# Exercise: screening crystals that contain strontium for a target mean nearest-neighbour distance

There are 13 candidates, all of them crystals that contain strontium. We want one with a mean nearest-neighbour distance of 3.11 Å, accurate to 0.05 Å. The calculations use PBE, run in GPAW. For all candidates, the mean atomic mass is known in advance. The values are as follows.

| candidate | structure | mean atomic mass (u) |
|---|---|---|
| Sr2TiNbO6 | I4/m | 41.2 |
| Rb2BaSrBr6 | P2_1/c | 87.5 |
| Sr6ZnRu2O12 | C2/m | 46.9 |
| SrCaHfGeO6 | F-43m | 47.5 |
| Sr2HfSnO6 | I4/m | 56.8 |
| Rb2SrPbBr6 | P2_1/c | 94.5 |
| SrCd2As2 | P-3m1 | 92.5 |
| SrTiO3 | P3m1 | 36.7 |
| SrO2 | I4/mmm | 39.9 |
| BaSr2HfTi2O9 | P-3m1 | 48.7 |
| Ba2Sr2TeSe3 | P4/mmm | 101.8 |
| SrHfAl2O6 | P4/mmm | 41.6 |
| SrAl3Ga | F222 | 47.7 |

For crystals that contain strontium, earlier results link the mean atomic mass to the mean nearest-neighbour distance. A higher mean atomic mass mostly comes with a larger mean nearest-neighbour distance. The search follows this trend.

We start with Sr2TiNbO6. The calculation gives 2.14 Å.

That value is too low. A higher mean atomic mass should help, so we try SrCd2As2 (92.5 u). The result is 2.84 Å.

Too low. Next comes Ba2Sr2TeSe3, with a higher mean atomic mass of 101.8 u. It yields 3.30 Å.

From the last two points, a straight line predicts a mean atomic mass of roughly 98.0 u. The nearest remaining crystal is Rb2SrPbBr6, with 94.5 u. It yields 3.14 Å.

That is close enough to 3.11 Å. This crystal is our answer.